**Matching a given maximum zone-centre phonon frequency without LO shift among crystals of space group Cm**

Which of 14 crystals of space group Cm has a maximum zone-centre phonon frequency without LO shift of 506.6 cm⁻¹, within 20.0 cm⁻¹? To answer this, the maximum zone-centre phonon frequency without LO shift is computed for each candidate in turn, with PET-MAD-S 1.6 in UPET.

Earlier calculations give the following values of volume per atom for the candidates.

```
candidate,volume per atom (Å³)
Si5GeC2,15.142
Ge9C,20.279
Ta5NbC3,13.870
Mg2Zn3Te4S,28.287
Ba2Sn2N3F3,16.569
AlGaIn4As6,26.461
Sn2Bi2Te5,35.450
Ta5NbN6,11.476
AlGa3In2P6,22.051
ScGaIn4N6,14.640
Cd6Te5Se,34.109
Ge5Pb3,29.820
Ga4Sb3As2N3,20.017
Si4Ge5Sn2C,21.347
```

For crystals of space group Cm, a larger volume per atom has in earlier results usually been accompanied by a lower maximum zone-centre phonon frequency without LO shift. The next candidate was selected accordingly.

For the first candidate, AlGa3In2P6, the maximum zone-centre phonon frequency without LO shift comes out as 435.3 cm⁻¹.

This result is too low, so a crystal with a smaller volume per atom is taken next: Ga4Sb3As2N3, with 20.017 Å³. It gives 732.4 cm⁻¹.

A straight line through the last two results puts the target at a volume per atom of about 21.563 Å³. Of the remaining candidates, Si4Ge5Sn2C comes nearest, with 21.347 Å³, and gives 565.5 cm⁻¹.

The search ended without a result. On the evidence of the computed values and the rule that guided the selection, the sought crystal would have a volume per atom between 21.347 Å³ and 22.051 Å³, but none of the remaining untried candidates falls within that range. The closest value obtained was that of Si4Ge5Sn2C, at 565.5 cm⁻¹.